My aim was to find a crystal among 12 crystals of three elements with an effective electron mass of 0.53 mₑ, allowing a deviation of 0.02 mₑ. Each candidate was calculated separately with GLLB-SC in GPAW. All structures were taken from an earlier relaxation with PBEsol.

Earlier calculations give the band gap for every candidate. I list them below.

| candidate | band gap (eV) |
|---|---|
| Mg3Te2S (P3m1) | 3.65 |
| K2AuAs (Cmcm) | 2.35 |
| BPC2 (P222_1) | 1.16 |
| LiHS (Pmc2_1) | 5.89 |
| ScGaO3 (P6_3/mmc) | 5.37 |
| ZnCdTe2 (R3m) | 1.43 |
| Mg3AsP (P3m1) | 2.38 |
| Zr3Sn3N8 (R-3m) | 3.38 |
| Mg3CdS4 (P-43m) | 4.90 |
| InAlSb2 (I-42d) | 1.30 |
| Si4GeSn (C222_1) | 0.77 |
| CsCu2Cl3 (Cmcm) | 4.72 |

Since earlier results for crystals of three elements show that a larger band gap mostly means a larger effective electron mass, I used the band gap to decide where to look next.

The first candidate I calculated was Zr3Sn3N8, and its effective electron mass came out as 0.32 mₑ. To bring the result up, I went to LiHS, which has a larger band gap (5.89 eV). Its result was 0.54 mₑ. That meets the target of 0.53 mₑ within the tolerance, so this is the crystal I wanted, found after two runs.